Which of the 9 crystals of space group Pn-3m that contain oxygen reaches a band gap of 2.887 eV, within 0.100 eV? To answer this, HSE06 calculations in VASP are run for one candidate at a time. All calculations start from structures previously relaxed with r2SCAN.

Known in advance, the mean atomic mass of the candidates is shown below.

```
candidate  mean atomic mass (u)
LiAg3O2                    60.4
LiCu3O2                    38.3
Na3LiO2                    18.0
Hg2O                      139.1
Rb3LiO2                    49.2
K3LiO2                     26.0
In2O                       81.9
Ag2O                       77.2
Cu2O                       47.7
```

For crystals of space group Pn-3m that contain oxygen, earlier results point to a link: a higher mean atomic mass usually comes with a smaller band gap. The search uses this as a guide.

Starting with LiCu3O2, the calculation gives 0.000 eV.

With the result too low, Na3LiO2 is chosen for its lower mean atomic mass of 18.0 u. It yields 4.001 eV.

From a linear estimate through the last two results, the target lies near a mean atomic mass of 23.7 u. The closest remaining candidate is K3LiO2, at 26.0 u, which gives 2.957 eV.

After three runs, K3LiO2 reaches 2.957 eV and so meets the target of 2.887 eV.